### Setting the volume per atom of Al2InFe3Co6 (Immm) by adjusting the strain along [100] under uniaxial stress

We want the strain along [100] under uniaxial stress at which Al2InFe3Co6 (Immm) has a volume per atom of 11.88 Å³, give or take 0.01 Å³, and find it with r2SCAN in the unnamed plane-wave code. The set of possible runs is fixed: -2.25, -1.5, -0.75 and 0 %.

The search begins with a run at 0 %, giving 11.92 Å³.

The value so far is too high. Since stretching a crystal usually gives it more volume, the next run moves to -1.5 %, which gives 11.84 Å³.

From a straight line through the last two runs, the target should lie near -0.75 %. A run at -0.75 %, the nearest setting on offer, gives 11.88 Å³.

That is close enough to the target of 11.88 Å³, and the search stops after three runs.